Calculations with MACE-MPA-0 in MACE are used to find a strain along [010] under uniaxial stress for Zr3Hf2VN6 (C2). At that setting, the mean nearest-neighbour distance should equal 2.2176 Å within 0.0009 Å. The choice of setting is limited. A run can be made at -3, -1.5, 0, +1.5 and +3 % only.

A first calculation at 0 % yields 2.2332 Å. So far the result is too high. It is known that stretching a crystal usually moves its atoms apart. The search therefore moves to -1.5 %. The value there is 2.2273 Å. Drawing a straight line through the last two points, we expect the target near -4.0 %. The run at -3 %, the nearest setting, gives 2.2178 Å. The result is close enough to 2.2176 Å. The search is complete after three runs.